Searching crystals of space group I-4m2 that contain phosphorus for a target minimum optical phonon frequency

We search 11 crystals of space group I-4m2 that contain phosphorus for a minimum optical phonon frequency of 40.97 cm⁻¹ within 5.00 cm⁻¹, computing one candidate at a time with PBEsol in Quantum ESPRESSO.

The table below lists the mean nearest-neighbour distance of each candidate, taken from earlier calculations.

| candidate | mean nearest-neighbour distance (Å) |
|---|---|
| AlIn2AsP2 | 2.4822 |
| AlIn2SbP2 | 2.5233 |
| In3SbP2 | 2.6066 |
| Al2InAsP2 | 2.4209 |
| Al3PN2 | 2.0010 |
| InB2PN2 | 1.8184 |
| AlB2SbP2 | 2.1335 |
| AlGa2AsP2 | 2.3809 |
| Al2Ga2InP5 | 2.3824 |
| Al2GaSbP2 | 2.4292 |
| In2BSb2P | 2.4558 |

Among crystals of space group I-4m2 that contain phosphorus, those with a larger mean nearest-neighbour distance mostly have a lower minimum optical phonon frequency in earlier results, and this guides our choice. The first candidate is InB2PN2, and its minimum optical phonon frequency comes out as 159.13 cm⁻¹. The result lies above the target. You move to a larger mean nearest-neighbour distance and pick Al2InAsP2 (2.4209 Å), which yields 77.60 cm⁻¹. That is too high, so the next candidate has a larger mean nearest-neighbour distance: In3SbP2, with 2.6066 Å. It gives 41.84 cm⁻¹. The value is close enough to 40.97 cm⁻¹, so this crystal is the answer.